# Searching crystals that contain oxygen for a given minimum direct gap

The task is to find a crystal with a minimum direct gap of 1.0 eV, within 0.2 eV, among 10 crystals that contain oxygen. Each candidate is calculated separately with PBE+D3 in SIESTA 5.4.2. A separate relaxation with PBEsol supplied the crystal structures.

The following table gives the known mean atomic mass of each candidate.

```json
[
  {"candidate": "SiO2", "structure": "Cc", "mean atomic mass (u)": 20.0},
  {"candidate": "AlGaO3", "structure": "R3c", "mean atomic mass (u)": 28.9},
  {"candidate": "MgGa4CdO8", "structure": "F-43m", "mean atomic mass (u)": 38.8},
  {"candidate": "SiO2", "structure": "P4_32_12", "mean atomic mass (u)": 20.0},
  {"candidate": "SiSn6O8", "structure": "P6_3mc", "mean atomic mass (u)": 57.9},
  {"candidate": "Al2SiO5", "structure": "Pnma", "mean atomic mass (u)": 20.3},
  {"candidate": "Mg5Zn3O8", "structure": "R3m", "mean atomic mass (u)": 27.9},
  {"candidate": "SbPO4", "structure": "P2_1/m", "mean atomic mass (u)": 36.1},
  {"candidate": "In2Cd3GeO8", "structure": "Cm", "mean atomic mass (u)": 54.8},
  {"candidate": "Mg2ZnCdO4", "structure": "P-4m2", "mean atomic mass (u)": 36.3}
]
```

Among crystals that contain oxygen, a higher mean atomic mass has in earlier results mostly gone together with a smaller minimum direct gap. The search draws on this tendency.

The first candidate is Mg5Zn3O8. Its minimum direct gap comes out as 2.6 eV. The next candidate, MgGa4CdO8, has a higher mean atomic mass of 38.8 u, since the last result was too high. It gives 2.4 eV. The value lies above the target. A higher mean atomic mass is called for, and In2Cd3GeO8, at 54.8 u, gives 0.6 eV. After three runs, the search has not found the wanted crystal. The results and the guiding rule place its mean atomic mass between 38.8 u and 54.8 u, with 1.0 eV as the aim. No untried candidate falls in this interval. The nearest value came from In2Cd3GeO8, with 0.6 eV.